We look for the pressure that brings the minimum direct gap of PbTe (rock salt) to 1.014 eV, to within 0.005 eV, calculating with r2SCAN in GPAW. Only the settings 0, 0.5, 1 and 2 GPa were available for the calculations.

The first run, at 0 GPa, gives 1.037 eV. Because the starting setting was already at the edge of the range, a result that is too high leaves the search with only one direction to move in. Trying 0.5 GPa next gives 1.012 eV. Since the result now agrees with the target within the tolerance, no further runs are needed.